Of 15 films that contain germanium, the aim was to identify one with a work function of 4.413 eV, to within 0.050 eV. The work function was obtained with r2SCAN in the unnamed plane-wave code, candidate by candidate.

Values of the mean nearest-neighbour distance for all candidates came from earlier calculations and are shown below.

| candidate | crystal structure | film | mean nearest-neighbour distance (Å) |
|---|---|---|---|
| CoIrSiGe(100) | P2_1 | 18.8 Å | 2.36 |
| HfPtGe2(010) | Pmn2_1 | 11.5 Å | 2.61 |
| LaGeSn(100) | I-4m2 | 4.3 Å | 2.83 |
| Mo2SiGe(100) | P2_1 | 14.8 Å | 2.49 |
| HfTiSi2Ge2(110) | F222 | 8.6 Å | 2.53 |
| Si3Ge6SnPb2(10-10) | P31m | 12.4 Å | 2.49 |
| AlNi3Ge2(001) | – | 9 Å, Al at the surface | 2.32 |
| ThGe2(001) | Cmcm | 9.9 Å | 2.74 |
| NiPdGe(001) | P4/nmm | 12.4 Å | 2.42 |
| Si3Ge4C(11-20) | R3m | 5.6 Å | 2.21 |
| TiVGe4(110) | F222 | 8.5 Å | 2.53 |
| V2CoRhGe2(100) | Pmn2_1 | 3.7 Å | 2.33 |
| SrAlGe(11-20) | P-6m2 | 12.9 Å | 2.78 |
| TiSiGe(010) | Fdd2 | 6.5 Å | 2.58 |
| Th3Ge2(101) | P4/mbm | 3.6 Å | 2.91 |

In selecting candidates, I relied on the trend found earlier for films that contain germanium: those with a larger mean nearest-neighbour distance mostly showed a smaller work function. The first candidate was HfPtGe2(010), whose work function came out as 3.869 eV. Since the result was too low, the next candidate was chosen with a smaller mean nearest-neighbour distance. This was CoIrSiGe(100) (2.36 Å), which gave 4.640 eV. A linear estimate from the last two results put the target near a mean nearest-neighbour distance of 2.43 Å. The closest remaining candidate was NiPdGe(001) (2.42 Å), which gave 4.395 eV. It was thus the crystal the search had aimed at, and no further candidates were examined.